### Identifying a crystal with a prescribed Fermi velocity among crystals with the rock-salt structure

The aim is to identify which of 8 crystals with the rock-salt structure has a Fermi velocity of 12.84 ×10⁵ m/s, to within 0.40 ×10⁵ m/s. The Fermi velocity is calculated with RPBE in Elk, one candidate at a time. Structural relaxation had been carried out beforehand with PBE, and the resulting structures were used without further change. The mean atomic mass of each candidate is already known and is listed in the following table.

| candidate | mean atomic mass (u) |
|---|---|
| SiSn | 73.40 |
| TiSi | 37.98 |
| CoSi | 43.51 |
| SiPb | 117.64 |
| AlP | 28.98 |
| TiN | 30.94 |
| SiGe | 50.36 |
| InSi | 71.45 |

For crystals with the rock-salt structure, previous results suggest that the mean atomic mass and the Fermi velocity tend to rise together: those with a higher mean atomic mass mostly have a higher Fermi velocity. This serves as a guide in the present search.

As the first candidate, InSi is calculated, yielding a Fermi velocity of 11.98 ×10⁵ m/s.

To raise the result, a candidate with a higher mean atomic mass is selected, namely SiSn (73.40 u). It yields 12.58 ×10⁵ m/s.

With this result, the crystal sought has been found, the target of 12.84 ×10⁵ m/s having been met after two runs.